Which of these 11 crystals of space group P-4m2 that contain fluorine reaches a lattice parameter a of 4.0344 Å, to within 0.0500 Å? To find out, we run PBEsol calculations in VASP, one crystal after another. The following table gives the mean atomic mass of each candidate, known before the search starts.

| candidate | mean atomic mass (u) |
|---|---|
| Cu2PF | 44 |
| HfSnN2F2 | 61 |
| Ba2Zr2N3F3 | 56 |
| HfMoN2F2 | 57 |
| Ca2CdSe2F2 | 56 |
| Ba2CdSe2F2 | 83 |
| Co2NF | 38 |
| Cu2AsF | 55 |
| Ti3C2F | 31 |
| Cu2NF | 40 |
| Sr2CdSe2F2 | 69 |

In earlier results for crystals of space group P-4m2 that contain fluorine, the lattice parameter a was mostly larger where the mean atomic mass was higher. We use that to pick the next candidate. To begin, we calculate HfSnN2F2 and obtain 3.6228 Å. That is too low, so we move to a crystal with a higher mean atomic mass: Sr2CdSe2F2, at 69 u. It gives 4.0594 Å. That matches 4.0344 Å within the tolerance, so this crystal is the one, found after two runs.